Which strain along [0001] under uniaxial stress gives In8AsP7 (R3) a volume per atom of 23.88 Å³? We accept results within 0.02 Å³. The calculations use CP2K 2026.2 with PBE+D3. Only a fixed set of settings can be used. These are -3.6, -2.4, -1.2 and 0 %.

Our first calculation is at −1.2 %. It yields 24.01 Å³.

The last run gives a value that is too high. The next setting follows from the fact that stretching a crystal usually gives it more volume. It is −3.6 %, and it gives 23.75 Å³.

Fit a straight line to the last two points. It predicts the target at about −2.4 %. So we try −2.4 %, which gives 23.88 Å³.

The result lies within the tolerance of the target value. We stop.